Using VASP with PBE+D3(BJ), the substitution energy is calculated for one of 13 tungsten-doped crystals after another, until one comes within 0.020 eV of 0.593 eV. The table below lists the distance to the site's neighbours of each candidate, taken from earlier calculations.

| candidate | crystal structure | defect | mean distance to neighbours (Å) |
|---|---|---|---|
| TaMoSe4 | P-6m2 | W-doped, −0.75% biaxial strain in the (0001) plane, cell of 24 atoms | 2.5393 |
| VMo3S8 | Imm2 | W-doped, cell of 24 atoms | 2.3881 |
| TaMoTe2S2 | P-6m2 | W-doped, cell of 24 atoms | 2.4277 |
| Ti2Se3S | P3m1 | W-doped, cell of 24 atoms | 2.5357 |
| NbMoSe4 | P-6m2 | W-doped, cell of 24 atoms | 2.5429 |
| Mo2SeS3 | C2/m | W-doped, cell of 24 atoms | 2.4418 |
| ReSnSeS3 | P3m1 | W-doped, cell of 24 atoms | 2.4534 |
| MoTeSe | P-6m2 | W-doped, cell of 24 atoms | 2.7056 |
| VMoS4 | P-6m2 | W-doped, cell of 24 atoms | 2.3983 |
| Mo2Se3S | P3m1 | W-doped, cell of 24 atoms | 2.5254 |
| Mo4Se3S5 | P3m1 | W-doped, cell of 36 atoms | 2.4632 |
| MoS2 | P6_3/mmc | W-doped, +1.5% biaxial strain in the (0001) plane, cell of 24 atoms | 2.4098 |
| MoTeS | P6_3mc | W-doped, cell of 24 atoms | 2.5672 |

In earlier results for tungsten-doped crystals, the ones with a larger distance to the site's neighbours mostly had a higher substitution energy as well. This serves as a guide for the search.

The search starts with W-doped VMoS4, which gives 0.162 eV. The value falls short, so the search turns to W-doped Mo4Se3S5, whose distance to the site's neighbours is larger at 2.4632 Å. Its result is 0.262 eV. A linear estimate based on the last two results gives a distance to the site's neighbours of about 2.6780 Å. Since W-doped MoTeSe is nearest among those left, at 2.7056 Å, it is calculated next and gives 0.599 eV. That is close enough to 0.593 eV, which makes this the crystal the search was after.